This search goes through 8 crystals of four elements to find one with a band gap of 2.132 eV within 0.080 eV. Candidates are calculated one by one using PBEsol in Quantum ESPRESSO.

We already know the mean atomic mass of all candidates. Here it is:

| candidate | mean atomic mass (u) |
|---|---|
| Zn4Cd4Te7Se (P3m1) | 105 |
| Cs3TaNb2O9 (Cmmm) | 61 |
| HfNbAlC (P-6m2) | 78 |
| TaGe2BiO6 (Amm2) | 63 |
| TaNb2CN2 (C2) | 68 |
| Ca2Mg2OF6 (Pmmn) | 24 |
| Zn2Pb3Se2S3 (R3m) | 101 |
| MgZn3W4N8 (C2/m) | 67 |

Within crystals of four elements, earlier results link the two properties. Crystals with a higher mean atomic mass mostly have a smaller band gap, and we pick the next candidate with this in mind.

We start with MgZn3W4N8, which gives 0.350 eV. We are below the target. The next crystal, Ca2Mg2OF6, has a lower mean atomic mass (24 u) and gives 4.645 eV. Since the result is too high, the next candidate should have a higher mean atomic mass. We take TaGe2BiO6 (63 u) and get 2.091 eV. That matches the target within the tolerance, and the search ends with this crystal.